This section describes a search over 15 crystals that contain selenium. The target is a minimum direct gap of 1.2 eV, with a tolerance of 0.1 eV, and each minimum direct gap is computed with AM05 in SIESTA, one candidate at a time. The crystal structures had been relaxed with PBE before these calculations. The table below lists the mean atomic mass of each candidate, which is already known.

```json
[
  {"candidate": "MgCdSe2 (P3m1)", "mean atomic mass (u)": 73.7},
  {"candidate": "Zn2SeS (P6_3mc)", "mean atomic mass (u)": 60.4},
  {"candidate": "Cd4SeS3 (P3m1)", "mean atomic mass (u)": 78.1},
  {"candidate": "ZnSe (zinc blende)", "mean atomic mass (u)": 72.2},
  {"candidate": "Ge2Sn2Te3Se (Cm)", "mean atomic mass (u)": 105.6},
  {"candidate": "Pb5SeS4 (Immm)", "mean atomic mass (u)": 124.3},
  {"candidate": "GaHgTeSe (C2)", "mean atomic mass (u)": 119.2},
  {"candidate": "Pb2SeS (R-3m)", "mean atomic mass (u)": 131.4},
  {"candidate": "Cd4TeSe2S (Cm)", "mean atomic mass (u)": 95.9},
  {"candidate": "Mg4CdSe5 (R3m)", "mean atomic mass (u)": 60.4},
  {"candidate": "Zn4HgTeSe4 (Imm2)", "mean atomic mass (u)": 90.6},
  {"candidate": "Mg5TeSe3S (Imm2)", "mean atomic mass (u)": 51.8},
  {"candidate": "Ge3SnTe3Se (Cm)", "mean atomic mass (u)": 99.8},
  {"candidate": "GaInTeSe (C2)", "mean atomic mass (u)": 97.8},
  {"candidate": "MgPbSeS (Pmm2)", "mean atomic mass (u)": 85.6}
]
```

In crystals that contain selenium, as earlier results show, the minimum direct gap mostly decreases as the mean atomic mass becomes higher. This served as our guide in the search.

1. For Cd4SeS3, the first candidate, the calculated minimum direct gap is 0.9 eV.
2. To bring the value up, we take Zn2SeS, which has a lower mean atomic mass (60.4 u). This gives 1.5 eV.
3. A linear estimate from the last two results gives a mean atomic mass of about 69.2 u. The closest remaining candidate is ZnSe, at 72.2 u. It gives 1.3 eV.

This crystal is the one the search was after. Finding it took three runs in total.